### Searching crystals that contain antimony for a target longitudinal speed of sound

We searched 10 crystals that contain antimony for one with a longitudinal speed of sound of 4.4 km/s, within 0.1 km/s. Each candidate was calculated in turn with MACE-MPA-0 in MACE. The candidates and their mean nearest-neighbour distance, taken from earlier calculations, are given below.

| candidate | mean nearest-neighbour distance (Å) |
|---|---|
| B5Sb2AsP2 (R3m) | 2.05 |
| TaSbO5 (P1) | 1.95 |
| Ga3B2SbAs3N3 (P31m) | 1.93 |
| AlGaInSb3 (P3m1) | 2.71 |
| InSb (rock salt) | 3.06 |
| AuSbO2 (R-3m) | 2.13 |
| ZnSiSbAs (I2_12_12_1) | 2.49 |
| B3SbAsP (Imm2) | 2.07 |
| CsSbO3 (cubic perovskite) | 2.27 |
| GaIn3SbAs3 (Pmm2) | 2.63 |

For crystals that contain antimony, earlier results show that the longitudinal speed of sound is mostly lower where the mean nearest-neighbour distance is larger. The search made use of this. The first calculation, for GaIn3SbAs3, gives 3.8 km/s. To raise the result, we chose CsSbO3, whose mean nearest-neighbour distance is smaller (2.27 Å). This gives 5.3 km/s. A straight line through the last two results points to a mean nearest-neighbour distance near 2.49 Å. The nearest candidate left is ZnSiSbAs (2.49 Å), and it gives 4.4 km/s. It is therefore the crystal we were looking for. The search took three runs.